The question here is at which biaxial strain in the (001) plane the band gap of Ca2SnTeO6 (C2/m) reaches 1.30 eV, within 0.01 eV, and calculations with PBE in VASP 6.6.1 are used to answer it. It should be kept in mind that the available settings are restricted to 0, +0.5, +1 and +1.5 %, and no calculation can be performed between or beyond them.

At 0 %, the starting point, the result is 1.34 eV.

The search began at an end of the available settings, where the result proved too high. With every remaining option on the opposite side, the natural next step was +0.5 %, and it produced 1.30 eV.

That is close enough to 1.30 eV, so no further run is needed.